**Matching the minimum direct gap of PbTiO3 (cubic perovskite) to a target by changing the pressure**

At which pressure does the minimum direct gap of PbTiO3 (cubic perovskite) reach 3.073 eV, within 0.006 eV? We answer this with GLLB-SC calculations in GPAW. Before these calculations, all structures had been relaxed with r2SCAN. The choice of setting is limited to 0, 4, 8 and 12 GPa.

We start at 4 GPa. The result is 3.042 eV. The value is below the target. To find the direction, we run at 8 GPa and get 3.006 eV. A linear estimate from the last two runs puts the target near 0.6 GPa. We run at 0 GPa, the closest setting, and get 3.075 eV. That is close enough to 3.073 eV. No further runs are needed.